The task is to find, among 10 crystals that contain aluminium, a crystal whose formation energy is -0.388 eV/atom to within 0.080 eV/atom. Candidates are computed one by one with MACE-MPA-0 in MACE 0.3.16. The following table collects the mean nearest-neighbour distance of the candidates, as found in earlier calculations.

\begin{tabular}{lrr}
\hline
candidate & structure & mean nearest-neighbour distance (Å) \\
\hline
Al2Co3Au3 & Fmmm & 2.71 \\
AlBiO3 & R32 & 2.04 \\
AlGa4BN6 & P3m1 & 1.85 \\
Hf3Ta2Al3 & P6\_3/mcm & 2.77 \\
HfTaAlC & P-6m2 & 2.39 \\
AlNi2As & Pmn2\_1 & 2.37 \\
Y2TiAlO6 & P4/mmm & 2.03 \\
AlGa & Aem2 & 2.52 \\
Al5As2P2N & R3m & 2.26 \\
Al6Sb3As2P & Cm & 2.48 \\
\hline
\end{tabular}

The choice is guided by what earlier results show for crystals that contain aluminium, namely that a larger mean nearest-neighbour distance mostly comes with a higher formation energy.

1. For the first candidate, Al6Sb3As2P, the calculation gives -0.304 eV/atom.
2. The result lies above the target. We therefore move to AlNi2As, with a smaller mean nearest-neighbour distance of 2.37 Å, and obtain -0.396 eV/atom.

The search is therefore over: this crystal meets the requirement.